Screening crystals of space group F-43m that contain selenium by maximum atomic spin moment

We search 9 crystals of space group F-43m that contain selenium for a maximum atomic spin moment of 3.64 μB, within 0.20 μB. Each candidate is calculated in turn with PBEsol in VASP 6.6.1.

The following table gives the volume per atom of every candidate. The values come from earlier calculations.

| candidate | volume per atom (Å³) |
|---|---|
| V4GaSe8 | 19.5 |
| CaMn4ZnSe8 | 22.4 |
| VAl4HgSe8 | 22.1 |
| Al4FeHgSe8 | 21.8 |
| InMo4Se8 | 20.8 |
| Sc4MnZnSe8 | 23.4 |
| GaMo4Se8 | 19.9 |
| MgSc4MnSe8 | 24.0 |
| AlMo4Se8 | 20.0 |

For crystals of space group F-43m that contain selenium, a larger volume per atom mostly goes with a larger maximum atomic spin moment. The choice of candidate follows this.

The search begins with GaMo4Se8. The calculated maximum atomic spin moment is 0.17 μB. This is too low. A crystal with a larger volume per atom is next: Sc4MnZnSe8, with 23.4 Å³. It gives 4.14 μB. The value is above the target, so we pick a smaller volume per atom. CaMn4ZnSe8 has 22.4 Å³ and gives 3.73 μB. This crystal is the one that was looked for.